Control of the mean nearest-neighbour distance of Al5AsP4 (I-4) by way of the strain along [001] under uniaxial stress

The task is to determine the strain along [001] under uniaxial stress that brings the mean nearest-neighbour distance of Al5AsP4 (I-4) to 2.382 Å ± 0.001 Å, by calculations with PBEsol in GPAW 26.7.0. Runs can be performed at -2.4, -1.2, 0, +1.2 and +2.4 % and at no other settings.

A first calculation at 0 % yields 2.379 Å.

The value so far is too low. Since stretching a crystal usually moves its atoms apart, the next setting is +1.2 %. It gives 2.382 Å. This meets the tolerance. The search is complete.